Searching crystals that contain vanadium for a target formation energy

Which of 11 crystals that contain vanadium has a formation energy of -1.176 eV/atom, within 0.080 eV/atom? We calculate the formation energy for one candidate at a time, with LDA in VASP. Here is the mean nearest-neighbour distance of each candidate, as known from earlier calculations.

```
candidate	mean nearest-neighbour distance (Å)
VInPb2O6 (P4/mmm)	2.0836
VWN2 (Pmm2)	2.0938
VInO4 (Cmcm)	1.7691
VWTe2Se2 (P3m1)	2.5490
BaVZnO4 (I4mm)	2.0027
TiVSi2 (Pmmm)	2.5200
VMoSi2 (Pmmm)	2.4855
VSi3 (I4/mmm)	2.5320
MgVPO6 (Cm)	1.6463
Ti4V2CN (P-3m1)	2.2327
VIr3O8 (C2/m)	1.9171
```

Among crystals that contain vanadium, a larger mean nearest-neighbour distance mostly goes with a higher formation energy, as earlier results show. This guides our next pick.

MgVPO6 goes first. It gives -2.678 eV/atom.

Below the target. Next comes VWN2, with a larger mean nearest-neighbour distance of 2.0938 Å. It gives -1.129 eV/atom.

This is the crystal we are looking for, so the search ends.